At which biaxial strain in the (010) plane does the volume per atom of Sb2Se3 (Pnma) come to 25.79 Å³? The tolerance is 0.04 Å³. Runs are done with SevenNet-0+D3(BJ) in SevenNet 0.13.0. The available settings are -3, -2, -1 and 0 %. No others can be run.

The first run is at -3 %. It gives 25.22 Å³. Stretching a crystal usually gives it more volume. The value so far is too low. So -2 % is tried next. It gives 25.49 Å³.

A straight line through the last two runs reaches the target at about -0.9 %. The nearest available setting is -1 %. It gives 25.77 Å³. This is close enough. The search is complete after three runs.

Here are the runs, in the order in which they were done.

<table>
<tr><th>strain (%)</th><th>volume per atom (Å³)</th></tr>
<tr><td>-3</td><td>25.22</td></tr>
<tr><td>-2</td><td>25.49</td></tr>
<tr><td>-1</td><td>25.77</td></tr>
</table>